## A search over pressure for a given shear modulus in GeO2 (rutile)

The aim here is a shear modulus of 122 GPa for GeO2 (rutile), accurate to 2 GPa, and the setting to vary is the pressure. All runs use PET-OMAD-S in UPET. It is worth stating the constraint explicitly: the only settings available for runs are 0, 4, 8 and 12 GPa.

The first run, at 0 GPa, gives 129 GPa. With the first run at one end of the range and its value too high, there is only one direction left to search. 8 GPa comes next and yields 106 GPa. A straight line through the last two runs reaches the target at about 2.4 GPa. The nearest available setting is 4 GPa, and it gives 122 GPa. That lies within the tolerance of the target, so the search ends here.